# Finding the biaxial strain in the (001) plane that gives SnSiO4 (Cmmm) the wanted mean nearest-neighbour distance

For SnSiO4 (Cmmm), I look for the biaxial strain in the (001) plane that brings the mean nearest-neighbour distance to 1.832 Å, with a tolerance of 0.001 Å. Each run is a SevenNet-l3i5 calculation in SevenNet 0.13.0. For this question, I am limited to -3, -2, -1 and 0 %.

My first run is at 0 %. The result is 1.849 Å. My result is too high at this point. Since stretching a crystal usually moves its atoms apart, the next setting should be −2 %. It gives 1.832 Å. This is within the tolerance, so the search ends here.